**The volume per atom of Au (fcc) as a function of pressure**

I now ask what pressure brings the volume per atom of Au (fcc) to 17.1 Å³, allowing a tolerance of 0.1 Å³. To find out, I carried out a series of EAM calculations in LAMMPS. The available data are limited to the settings 0, 4, 8, 12 and 16 GPa.

A first calculation at 16 GPa yields 16.4 Å³. It is known that pressure lowers the volume per atom. With the current value too low, this points me towards 8 GPa, where the result is 17.1 Å³. With this result inside the tolerance, no further runs are needed. The search took two runs.